At which biaxial strain in its plane does the band gap of MoS2 (single layer) reach 1.4 eV, within 0.1 eV? This is answered by calculations with PBEsol in GPAW 26.7.0. Only the settings 0, +1, +2 and +4 % can be computed.

We begin at 0 %, which yields 1.8 eV. An extreme setting was used first, and the value it produced is above the target. Because no setting lies further out, the search proceeds inward to +1 %, which gives 1.6 eV.

A linear estimate gives about +2.0 %. The next run uses the nearest available setting, +2 %, and yields 1.4 eV. The result lies within the tolerance of the target value, and the search stops after three runs.